At which pressure does the volume per atom of GaN (P6_3/mmc) reach 16.031 Å³, within 0.100 Å³? This is determined by calculations with rVV10 in the unnamed plane-wave code. No settings other than 0, 1.5, 3, 4.5 and 6 GPa were considered in the calculations.

First, a run at 3 GPa is performed, giving 14.659 Å³. The next run used 1.5 GPa, which gave 15.204 Å³. This setting was chosen on the side indicated by physics, since pressure lowers the volume per atom and the preceding value was too low. The last two runs, joined by a straight line, place the target at about −0.8 GPa. At 0 GPa, the nearest setting available, 15.990 Å³ is obtained. The target 16.031 Å³ is thereby reached within the tolerance, and no further runs were made.